Our target is an electron affinity of 2.3 eV, with a tolerance of 0.1 eV, somewhere among 9 films that contain calcium. We calculate the candidates one by one with HSE06 in VASP 6.6.1. We did not relax the structures with the same method: that step was done with PBEsol.

The table below lists the band gap of every candidate, as known from earlier calculations.

```
candidate,crystal structure,film,band gap (eV)
Sr2Ca2H7F(010),–,"14 Å, F at the surface",3.462
Ca3AsN(001),Pnma,13.3 Å,0.951
CaMgSi(010),–,"9 Å, Mg at the surface",0.691
CaCd2As2(11-20),P-3m1,6.6 Å,0.826
Rb2CaH3F(001),–,"15 Å, F at the surface",3.721
Ca2SF2(11-20),–,"10 Å, Ca at the surface",3.960
Rb2CaH3Cl(001),–,"15 Å, Cl at the surface",4.767
Ba6Sr5Ca4S15(100),–,"11 Å, Ca at the surface",2.592
Ca2ZnN2(110),I4/mmm,10.0 Å,1.873
```

The search is guided by a trend seen in earlier results for films that contain calcium. Those with a larger band gap mostly have a smaller electron affinity.

The search begins with Ca2SF2(11-20), whose electron affinity is 1.3 eV.

The target lies above this result, so the search continues with Ba6Sr5Ca4S15(100), which has a smaller band gap of 2.592 eV. It yields 2.3 eV.

Its result is within the tolerance, so the search stops here with this crystal as the answer.